**Which of the crystals of space group I-4m2 has the wanted effective hole mass**

The aim is to find, among 12 crystals of space group I-4m2, one with an effective hole mass of 0.321 mₑ, within 0.080 mₑ. Candidates are calculated one at a time with LDA in SIESTA. Structures used here come from an earlier relaxation with PBE. Each candidate's band gap, known from earlier calculations, is given in the following table.

| candidate | band gap (eV) |
|---|---|
| Si4GeC5 | 1.34 |
| Zn4CdS5 | 1.68 |
| ZrTiSi2O8 | 2.37 |
| HfTiSi2O8 | 2.42 |
| Sc2GeTe2S2 | 0.33 |
| ZrHfSi2O8 | 4.46 |
| HfSi2GeO8 | 1.05 |
| Sc2InBN4 | 0.56 |
| Si4SnC5 | 1.07 |
| ZrSi2GeO8 | 0.95 |
| HfSi2SnO8 | 2.28 |
| ZrHfGe2O8 | 3.72 |

The choice is guided by earlier results for crystals of space group I-4m2: those with a larger band gap mostly have a larger effective hole mass. For the first candidate, ZrSi2GeO8, the result is 1.935 mₑ. Sc2GeTe2S2 follows, as its band gap of 0.33 eV is smaller and the last result was too high. The result is 0.266 mₑ. This is within the tolerance of the target, so this crystal is the one sought.